We ask at which pressure the density of CuSbSO (R3m) reaches 5.635 g/cm³, within 0.030 g/cm³, and answer this with PBE calculations in VASP 6.6.1. Runs are available at 0, 2, 4 and 8 GPa and at no other settings.

The first run, at 8 GPa, gives 6.040 g/cm³.
The value so far is too high. Since pressure raises the density, the next run moved to 2 GPa, which gave 5.632 g/cm³.
This meets the target of 5.635 g/cm³ within the tolerance, which concludes the search.
By interpolation between the runs, the setting for exactly 5.635 g/cm³ is about 2.04 GPa.